To find the share of Si replaced by Ge that gives Si3SnO8 (P2/m) a density of 5.98 g/cm³ within 0.07 g/cm³, I ran rigid-ion Morse calculations in LAMMPS. The setup allows runs at 0, 33.3, 66.7 and 100 % and at no other settings.

I started at 33.3 %, which gives 5.49 g/cm³.

Too low. One point does not tell which way to move, so the next run is at 0 % and gives 4.99 g/cm³.

From a straight line through the last two points, the target falls at about 66 %. At 66.7 %, the nearest setting, the result is 5.97 g/cm³.

That meets the target: at 66.7 % the value is 5.97 g/cm³, after three runs.